The aim is to find the biaxial strain in the (001) plane at which the minimum direct gap of TaAlO4 (Cmc2_1) reaches 3.072 eV, within 0.030 eV. Calculations with vdW-DF-C09 in SIESTA are used. The crystal structures were relaxed beforehand with PBEsol. Results can be obtained for -1.5, -0.75, 0, +0.75 and +1.5 %, but not for intermediate or other settings.

The run at -1.5 % comes first and gives 3.548 eV. With the value of the first run too high at the extreme setting, the search can proceed in one direction only. It continues with 0 %, giving 3.248 eV.

A straight line through the two latest results meets the target near +0.88 %, so +0.75 % is run next. It gives 3.090 eV. With the target of 3.072 eV met within tolerance, no further run is needed. The search took three runs.